For AlIn3Sb4 (Pmm2), we search for the biaxial strain in the (100) plane at which the density equals 5.50 g/cm³ within 0.01 g/cm³. All runs use PBEsol in GPAW. Only -1.5, -0.75, 0, +0.75 and +1.5 % are available as settings for the runs.

At 0 %, the first calculation yields 5.43 g/cm³. We know that stretching a crystal usually lowers its density. With the current value too low, this points to -1.5 %, which yields 5.53 g/cm³. A straight line through the last two runs reaches the target at about -1.05 %. The nearest available setting, -0.75 %, gives 5.48 g/cm³. The target 5.50 g/cm³ lies between the results for -1.5 % and -0.75 %, which are neighbouring settings, but neither result falls within the tolerance. The closest is -0.75 %, with 5.48 g/cm³. A straight line between the two results reaches the target at about -1.05 %.